The question now is which of 11 films with (10-10) faces has a surface energy of 0.322 J/m², to within 0.050 J/m². I calculate the surface energy with PBE in SIESTA 5.4.2, one candidate at a time. From earlier calculations I already know the mean nearest-neighbour distance of each candidate:

<table>
<tr><th>candidate</th><th>crystal structure</th><th>film</th><th>mean nearest-neighbour distance (Å)</th></tr>
<tr><td>GaN(10-10)</td><td>wurtzite</td><td>11.0 Å</td><td>1.9203</td></tr>
<tr><td>IrTe2(10-10)</td><td>CdI2 type</td><td>10.2 Å</td><td>2.6378</td></tr>
<tr><td>Zn(10-10)</td><td>hcp</td><td>9.2 Å</td><td>2.6388</td></tr>
<tr><td>WN(10-10)</td><td>wurtzite</td><td>5.0 Å</td><td>1.9269</td></tr>
<tr><td>NiRu(10-10)</td><td>R-3m</td><td>5.3 Å</td><td>2.4989</td></tr>
<tr><td>LiAuSn(10-10)</td><td>P6_3/mmc</td><td>4.1 Å</td><td>2.8300</td></tr>
<tr><td>LiTiS2(10-10)</td><td>P-3m1</td><td>5.9 Å</td><td>2.4312</td></tr>
<tr><td>ZnO(10-10)</td><td>wurtzite</td><td>11.4 Å</td><td>1.9468</td></tr>
<tr><td>MgTe(10-10)</td><td>wurtzite</td><td>7.9 Å</td><td>2.7664</td></tr>
<tr><td>PdSb(10-10)</td><td>NiAs type</td><td>10.7 Å</td><td>2.7416</td></tr>
<tr><td>CuPt(10-10)</td><td>R-3m</td><td>6.3 Å</td><td>2.5959</td></tr>
</table>

Among films with (10-10) faces, a larger mean nearest-neighbour distance has mostly gone with a lower surface energy in earlier results, so I let that steer the search. To begin, I calculate IrTe2(10-10) and obtain a surface energy of 0.754 J/m². Since the value lies above the target, I choose a crystal with a larger mean nearest-neighbour distance. This is MgTe(10-10) (2.7664 Å), which gives 0.307 J/m². This is near enough to 0.322 J/m², and I take this crystal as the one sought.